We want to find the pressure that brings the Grüneisen parameter of BaClF (P4/nmm) to 1.65, give or take 0.01, using PBEsol in Quantum ESPRESSO. Runs can be done at 0, 1.5, 3 and 6 GPa, but not at any setting in between or beyond.

Our starting point is 1.5 GPa, which gives 1.73. Since the result is too high and the direction is not yet known, we make a second run at 0 GPa. The result is 1.82. Drawing a straight line through the last two points puts the target near 2.8 GPa, so we run at 3 GPa, the closest setting available, and get 1.65. That is close enough to the target of 1.65, so the search ends after three runs.